**Finding the strain along [0001] under uniaxial stress that gives Na3LiS4 (P-6m2) a chosen band gap**

For Na3LiS4 (P-6m2), I searched for the strain along [0001] under uniaxial stress that gives a band gap of 1.19 eV within 0.01 eV, using calculations with PBE in CP2K 2026.2. The crystal structures used here had already been relaxed with PBEsol. My calculations are limited to the settings -3, -2, -1 and 0 %.

My first run, at -3 %, gave 1.29 eV.

Since I had started at one end of the range and the result was too high, I could only move in one direction. I chose -2 % next, and it gave 1.24 eV.

Using the last two runs for a linear estimate, I expected the target at roughly -1.0 %. At -1 %, the closest setting I had, the result was 1.19 eV.

Because this result is within the tolerance of the target, I did not need any further runs.

All of the runs from this section are summarised below in the order they were made.

| strain (%) | band gap (eV) |
|---|---|
| -3 | 1.29 |
| -2 | 1.24 |
| -1 | 1.19 |